# Effect of pressure on the band gap of BaZrO3 (cubic perovskite), with a target value in view

The aim is to find the pressure at which BaZrO3 (cubic perovskite) has a band gap of 3.125 eV, to within 0.008 eV. I use PBE in SIESTA 5.4.2. Available settings: 0, 3, 6 and 12 GPa. Calculations at other settings are not possible.

Starting at 0 GPa, I get 3.043 eV.

My first run used the setting at one end of the range, and its result came out too low. That leaves only settings on one side, so I ran 3 GPa next, which gives 3.086 eV.

The linear estimate from the last two runs is about 5.7 GPa. I run the closest setting, 6 GPa, and get 3.126 eV.

That is within the tolerance, so the search ends here.